The question was at which biaxial strain in the (100) plane the volume per atom of Zr5HfN6 (C2/m) reached 11.88 Å³, within 0.02 Å³. We answered it with PBEsol calculations in the unnamed code. The available settings were -1, 0, +1 and +2 %. No others could be used.

We started at −1 %. The result was 11.56 Å³.

So far the result was too low. It is known that stretching a crystal usually gives it more volume. That pointed to +1 % as the next setting. The run gave 11.89 Å³.

The target was 11.88 Å³, and this result fell within the tolerance. The search ended.

An interpolation between the runs placed exactly 11.88 Å³ at about +0.94 %.